**A search of crystals that contain vanadium by mean nearest-neighbour distance**

Among 8 crystals that contain vanadium, one with a mean nearest-neighbour distance of 2.1228 Å is wanted. Results within 0.0100 Å count as a match. The mean nearest-neighbour distance comes from CHGNet 0.3.0 calculations in the chgnet package, done for one candidate after another.

The following table gives the mean atomic mass of each candidate, which is already known.

```
candidate    structure  mean atomic mass (u)
CaV2O6            C2/m                 26.44
VIr3O6              R3                 72.36
TaVN2             P3m1                 64.98
Ti2VCN2           C2/m                 31.12
HfVO4           P4/mmm                 48.90
Li2VAlO4          Pmmn                 19.48
VN         zinc blende                 32.47
VMn          CsCl type                 52.94
```

The choice of candidate follows earlier results. For crystals that contain vanadium, the mean atomic mass and the mean nearest-neighbour distance mostly rise together. First, VMn is calculated. The result is 2.4927 Å. Since the value is too high, the search moves to a lower mean atomic mass. The next candidate is Li2VAlO4, with 19.48 u. It gives 1.8816 Å. The last two results define a straight line. On this line, the target lies at a mean atomic mass of about 32.69 u. The next candidate is VN, with 32.47 u. It gives 1.9342 Å. Since the value is too low, the search moves to a higher mean atomic mass. The next candidate is HfVO4, with 48.90 u. It gives 2.1258 Å. This crystal meets the target. No further candidates need to be checked.